The aim was to find which of 16 crystals of two elements has a transverse speed of sound of 3.31 km/s to within 0.08 km/s. Candidates were calculated one after another with UPET 0.3.1 at the PET-OMat-S level.

The table below summarizes the mean atomic mass of the candidates, which was known prior to the search.

| candidate | structure | mean atomic mass (u) |
|---|---|---|
| Co4B3 | C2/c | 38.3 |
| Ni3Pd | Cu3Au type | 70.6 |
| FeRu | CsCl type | 78.5 |
| Si7C | Amm2 | 26.1 |
| W5Mo2 | C2/m | 158.7 |
| Co9Mo | P-6m2 | 62.6 |
| MnNi7 | Cmmm | 58.2 |
| HgP2 | P4_32_12 | 87.5 |
| MnW3 | R-3m | 151.6 |
| NiPd | P4/nmm | 82.6 |
| HfAu3 | R-3m | 192.3 |
| Co2Rh | C2/m | 73.6 |
| Si7Sn3 | R3m | 55.3 |
| NbRu | P4/mmm | 97.0 |
| GeSe | rock salt | 75.8 |
| NbSi2 | I4/mmm | 49.7 |

For crystals of two elements, earlier results indicate that the transverse speed of sound is mostly lower when the mean atomic mass is higher. This relation was applied in selecting the candidates.

1. A value of 2.15 km/s was obtained for the first candidate, HgP2.
2. This result is too low, so a crystal with a lower mean atomic mass was chosen next: Si7C, whose mean atomic mass is 26.1 u. It gave 5.10 km/s.
3. A straight line through the last two results put the target at a mean atomic mass of about 63.4 u. Of the candidates left, Co9Mo came nearest, at 62.6 u, and gave 2.97 km/s.
4. Fitting a straight line to the last two results pointed to a mean atomic mass of about 56.8 u. Next was MnNi7, with 58.2 u, the nearest available. Result: 3.18 km/s.
5. Since the value fell short of the target, Si7Sn3, with a lower mean atomic mass of 55.3 u, was calculated next, yielding 3.31 km/s.

The target is met by Si7Sn3, with a value of 3.31 km/s, after five runs.